At which biaxial strain in the (0001) plane does the volume per atom of ZnS (R3m) reach 19.641 Å³, within 0.030 Å³? Calculations with PBEsol in the unnamed plane-wave code answer this. Calculations are available only at the following settings: -0.8, 0, +0.8 and +1.6 %.

Starting at 0 %, the run gives 19.223 Å³.
So far the result is too low. It is known that stretching a crystal usually gives it more volume. The search therefore continues with +0.8 % and obtains 19.435 Å³.
The last two runs, joined by a straight line, point to about +1.58 %. The run at +1.6 %, the nearest setting, gives 19.649 Å³.
With this value inside the tolerance, no further runs are needed.